### Looking through crystals of space group Pm for a set value of density

Runs with PBE in VASP 6.6.1 are made on 11 crystals of space group Pm, one candidate at a time, to find one with a density of 5.1 g/cm³ to within 0.2 g/cm³. Each candidate's mean atomic mass is already on hand and is given in the table below.

| candidate | mean atomic mass (u) |
|---|---|
| AlGaSb2N4 | 50 |
| SrCaHf2O4F4 | 52 |
| Pt2Ir2SiGe3 | 128 |
| MgZnCd6Hg2Te10 | 122 |
| Ti2NbMoO8 | 34 |
| Sb4Te4SeS | 111 |
| AlGaIn2AsP3 | 62 |
| Al3BN4 | 18 |
| Bi2Sb2Te5Se | 138 |
| Hf2TiNiSi4 | 72 |
| Al4SbAs2N | 49 |

Earlier results for crystals of space group Pm show that those with a higher mean atomic mass mostly have a higher density, which guides the choice here.

Starting with Pt2Ir2SiGe3: 13.3 g/cm³.

As the result is above the target, the next candidate should have a lower mean atomic mass. Al3BN4, at 18 u, comes out at 3.3 g/cm³.

Linear estimate from the last two results: a mean atomic mass of about 38 u. The closest remaining candidate is Ti2NbMoO8, at 34 u, which gives 5.1 g/cm³.

This crystal meets the target of 5.1 g/cm³, so no further candidates need checking.